### Finding the pressure that gives ZnH6C2 (P2_1/c) a chosen lattice parameter a

At which pressure does the lattice parameter a of ZnH6C2 (P2_1/c) come to 3.583 Å, within 0.009 Å? The following runs with rVV10 in the unnamed code settle this. Calculations are available only at the following settings: 1, 2, 3 and 4 GPa.

Our first setting is 3 GPa. The result is 3.634 Å. The current value is too high. Since pressure usually shortens the lattice parameters, the next setting has to lie on the side that corrects this, which is 4 GPa. It gives 3.587 Å. Since this is close enough to 3.583 Å, within the tolerance, no further runs are needed. The search took two runs in total.